Which of 10 crystals of two elements has an estimated Vickers hardness of 53.6 GPa, within 2.0 GPa? The estimated Vickers hardness is calculated for one candidate at a time with GFN1-xTB in tblite.

Previous calculations supply the bulk modulus for all candidates. They are listed below.

| candidate | bulk modulus (GPa) |
|---|---|
| BN (zinc blende) | 390 |
| SiGe (Pm) | 77 |
| SiC5 (P-3m1) | 361 |
| GeC (wurtzite) | 160 |
| Ge7C (P-43m) | 84 |
| SiC3 (Imm2) | 301 |
| SiSn (P6_3mc) | 64 |
| Si3Ge5 (P-43m) | 74 |
| SiSn5 (P-3m1) | 58 |
| Ge3C (R3m) | 93 |

The choice is guided by a trend seen in earlier results for crystals of two elements. In these, the estimated Vickers hardness is mostly higher where the bulk modulus is higher. We begin with SiC3, which gives 31.4 GPa. Since the value is too low, the next candidate should have a higher bulk modulus. For BN (390 GPa), the result is 54.3 GPa. This value is close enough to the target of 53.6 GPa. The search among the crystals ends here.